Among 15 crystals that contain zinc, one with a minimum direct gap of 1.70 eV, within 0.04 eV, is sought. Calculations with HSE06@PBE in GPAW are run one candidate at a time. All structures come from an earlier relaxation with rev-vdW-DF2.

The candidates and their known mean atomic masses are listed below.

```
candidate           mean atomic mass (u)
Zn2GeTe3 (P3m1)                    97.70
Zn2PbTe3 (P3m1)                   120.13
ZnPbSe2 (R3m)                     107.63
Zn2GeSe3 (P3m1)                    73.38
ZnSn2O3 (P4mm)                     58.47
ZnGeO2 (Cm)                        42.50
Zn2GeS3 (P3m1)                     49.93
Zn2Ge3Sn3O8 (P4mm)                 52.05
ZnIn2S4 (P6_3mc)                   60.47
ZnSnO2 (Pm)                        54.02
ZnSnO2 (P2_1/m)                    54.02
ZnGeO2 (Pnma)                      42.50
ZnSn3O4 (Cm)                       60.69
ZnGe2SnO4 (Cm)                     49.17
ZnCdGe2O4 (Cm)                     48.38
```

Earlier results for crystals that contain zinc show a trend. Those with a higher mean atomic mass mostly have a smaller minimum direct gap. We use this to guide the choice.

We start with ZnSnO2 (P2_1/m), which gives 2.54 eV.

Too high. A crystal with a higher mean atomic mass is next. Zn2GeTe3 has 97.70 u and gives 1.73 eV.

The value fits the target within the tolerance. The search ends after two runs.